Let us ask at what thickness of a film with (001) faces the ionisation energy of MgSe (rock salt) equals 5.226 eV, allowing a tolerance of 0.006 eV. The answer comes from calculations with PW91, made in SIESTA 5.4.2. All crystal structures were first relaxed with a different method, namely r2SCAN, and then used in these calculations. For this question the available settings are 8.2, 10.9, 13.6 and 16.3 Å, and the answer must be drawn from among them.

At 10.9 Å, the starting point, the result is 5.346 eV. Too high, then. To learn which way the value moves, a second run is made at 8.2 Å, yielding 5.348 eV. The result moved away from the target, so the next run lies on the opposite side, at 13.6 Å. It gives 5.258 eV. The step was in the right direction but too short. A run further on, at 16.3 Å, gives 5.229 eV. With this result inside the tolerance, the search is complete. It took four runs.